Target: a mean nearest-neighbour distance of 3.0037 Å for LiZr2Hf (Pmm2), within 0.0030 Å. Setting: pressure. Method: PBEsol in VASP. For this, the options are 0, 1.5, 3, 4.5 and 6 GPa, with nothing outside that list.

Run one is at 0 GPa and comes out at 3.0160 Å. 1.5 GPa comes next, because the value is too high and pressure usually brings the atoms closer together. This run gives 3.0040 Å. That is within tolerance of the target, so the search stops here after two runs.